We want the share of Zn replaced by Mg at which the band gap of Zn2CdO3 (Cm) comes to 1.42 eV, give or take 0.06 eV, and we are finding it with PBE in Quantum ESPRESSO 7.5. Runs are only possible at 0, 25, 50, 75 and 100 %.

The first run, at 75 %, gives 1.23 eV. Since the value is too low and one run can't show the direction, we checked 100 % as well, which gives 1.44 eV.

With that inside the tolerance, we can stop. The search used two runs altogether. For exactly 1.42 eV, interpolation between the runs gives a setting of about 97.6 %.